The question addressed is which biaxial strain in the (0001) plane brings the mean nearest-neighbour distance of Si4GeC5 (R3m) to 1.9091 Å, within 0.0010 Å. Answers are obtained from PET-OMat-S calculations carried out in UPET 0.3.1. Calculations are available only at the following settings: -1.5, 0, +1.5 and +3 %.

Starting at +3 %, one obtains 1.9154 Å.

So far the value is too high. It is known that stretching a crystal usually moves its atoms apart. The search therefore moves to 0 %, and the result is 1.9031 Å.

A linear estimate from the last two runs places the target near +1.5 %. The closest setting available is +1.5 %, which yields 1.9095 Å.

This value satisfies the tolerance, and the search therefore ends.